Runs with PET-MAD-S 1.6+D3(BJ) in UPET 0.3.1 were used to locate the pressure at which the lattice parameter b of AlB6N7 (Fmm2) equals 18.208 Å to within 0.001 Å. We can run the calculations at 0, 1, 2 and 4 GPa and at no other setting.

I started at 0 GPa, which gives 18.223 Å. So far the value is too high. The next setting follows from the fact that pressure usually shortens the lattice parameters, which points to 1 GPa. Its result is 18.215 Å. A linear estimate from the last two points puts the target near 1.9 GPa. The closest setting that can be run is 2 GPa, and it gives 18.208 Å. That is within the tolerance, so the search stops here.

All runs mentioned so far are collected below in the order they were run.

```
pressure (GPa)   b (Å)
0               18.223
1               18.215
2               18.208
```